This entry searches 14 crystals that contain arsenic for one with a density of states near the Fermi level of 0.269 states/eV per atom, within 0.020 states/eV per atom. Candidates are calculated one by one with MS2 in GPAW. The crystal structures come from an earlier relaxation with r2SCAN. The mean atomic mass is known for all candidates and is given here.

```
candidate            mean atomic mass (u)
Cu3AsS4 (P-43m)                     49.23
InB2As3 (P3m1)                      60.20
AlBSbAs (R3m)                       58.62
Al2SbAs (P4/mmm)                    62.66
Ga3AsN2 (P3m1)                      52.02
Ta3As5 (P4/mmm)                    114.68
Ce2GaSb4As (I4mm)                  113.99
NaTaAs2 (R-3m)                      88.45
As2SeO2 (I4/mmm)                    52.16
Ta2AsP (Imm2)                      116.95
BaCaPd4As4 (I4/mmm)                 90.28
InAs (rock salt)                    94.87
InAs (NiAs type)                    94.87
BaCu2As2 (I4/mmm)                   82.85
```

Trend for crystals that contain arsenic: higher mean atomic mass, mostly higher density of states near the Fermi level. Used to guide the search.

First candidate: Ta3As5, with 0.705 states/eV per atom. Above the target. A lower mean atomic mass is needed, so InB2As3 comes next, with 60.20 u. Its result is 0.278 states/eV per atom. This is the crystal searched for. The search ends.